# Locating a specified minimum direct gap among crystals that contain phosphorus

Target: a minimum direct gap of 1.3 eV, within 0.1 eV, among 14 crystals that contain phosphorus. Each candidate is calculated with r2SCAN in VASP 6.6.1, one after the other. Before these calculations, all structures had been relaxed with PBE.

The mean atomic mass of each candidate is already known and is listed below.

```
candidate    structure  mean atomic mass (u)
Ga6As5P           P3m1                    69
FeP2              Pnnm                    39
AlIn2AsP2         Imm2                    66
Sr3GaPO7        P6_3mc                    40
TiP2S6            Fdd2                    34
Li2NbPO6            R3                    23
AlP        zinc blende                    29
B2PN               R3m                    17
NaBiP2Se6         P2_1                    77
GaIn2As2P         Imm2                    80
Al4As3P            R3m                    45
Al4Ga4P7N           Cm                    39
AlGa3Sb3P           Cm                    79
BaSr2P2O8         R-3m                    39
```

The choice of candidate follows a trend from earlier results for crystals that contain phosphorus: where the mean atomic mass is higher, the minimum direct gap is mostly smaller.

The search starts with AlP, which gives 3.7 eV. The result is too high, so the next candidate has a higher mean atomic mass: AlIn2AsP2, with 66 u. It gives 1.3 eV. The result is close enough to the target, and the search stops at this crystal.